At which biaxial strain in the (001) plane does the density of HfSn3S8 (P2/m) reach 4.832 g/cm³, within 0.005 g/cm³? I answered this with PBE+D3(BJ) calculations in VASP 6.6.1. The only settings available for runs are -0.5, 0, +0.5 and +1 %.

I began with 0 % and got 4.888 g/cm³. The result so far is too high. Since stretching a crystal usually lowers its density, I moved to +0.5 %, which gives 4.858 g/cm³. A straight line through the last two runs reaches the target at about +0.93 %. The nearest setting available is +1 %, which gives 4.829 g/cm³. This meets the target of 4.832 g/cm³ within the tolerance, and I stopped after three runs.